Which of the films that contain lithium has the electron affinity I want?

Among 8 films that contain lithium I want to find one with an electron affinity of 2.77 eV, within 0.09 eV. The electron affinity is computed with PBEsol in GPAW 26.7.0 for one candidate after another.

From earlier calculations I already know the band gap of each candidate:

| candidate | crystal structure | film | band gap (eV) |
|---|---|---|---|
| Na2Li2TeSe(11-20) | R3m | 9.4 Å | 2.251 |
| Li3Bi(0001) | P6_3/mmc | 12.7 Å | 0.689 |
| LiCl(001) | rock salt | 15.4 Å | 5.922 |
| LiGaS2(100) | Pmn2_1 | 9.5 Å | 2.389 |
| LiBiTeSe(100) | Pmn2_1 | 4.4 Å | 1.222 |
| CsLi2Cl3(110) | Cmcm | 14.6 Å | 5.349 |
| NaLiCl2(110) | P4/mmm | 13.4 Å | 5.337 |
| LiGaSe2(110) | I-42d | 4.2 Å | 2.621 |

Within films that contain lithium, earlier results point to a trend: the band gap and the electron affinity mostly move in opposite directions. I choose the next candidate with this in mind.

I start with LiCl(001), whose electron affinity comes out at 1.12 eV.

The value falls short, so I look for a smaller band gap and pick LiGaSe2(110), at 2.621 eV. Its result is 3.51 eV.

That is too high, so I turn to a crystal with a larger band gap: NaLiCl2(110), at 5.337 eV. It gives 1.36 eV.

This is where the search ends without a match. The rule and the results both point to a band gap between 2.621 eV and 5.337 eV, and no untried candidate has one there. The nearest result belongs to LiGaSe2(110), at 3.51 eV.